This search looked for the share of Al replaced by Pb that brought the distance to the site's neighbours of AlIr (CsCl type) to 2.59 Å, within 0.01 Å, using r2SCAN calculations in the unnamed code. No runs were possible at settings other than 0, 3.12, 6.25 and 12.5 %.

At 3.12 %, the first result was 2.69 Å. The result lay above the target, and a second point was needed to find the direction. At 12.5 % the value was 2.71 Å. The step had been in the wrong direction. A run at 0 %, on the opposite side, gave 2.59 Å. This met the target within the tolerance. In all, three runs were made.